# CS2 (Pbcn): finding the pressure that gives the wanted volume per atom

The task: find the pressure at which CS2 (Pbcn) has a volume per atom of 25.648 Å³, within 0.400 Å³. We use HSE06+D3 in VASP 6.6.1 for each run. The calculations can be done at 0, 0.5, 1, 1.5 and 2 GPa. No other settings are available.

We start at 0 GPa. The result is 30.332 Å³. The last value was too high. Since pressure lowers the volume per atom, the right move is toward 0.5 GPa. The result there is 27.180 Å³.

Good direction, but we need more. At 1 GPa the result is 25.387 Å³. Good, that is within the tolerance. No more runs are needed.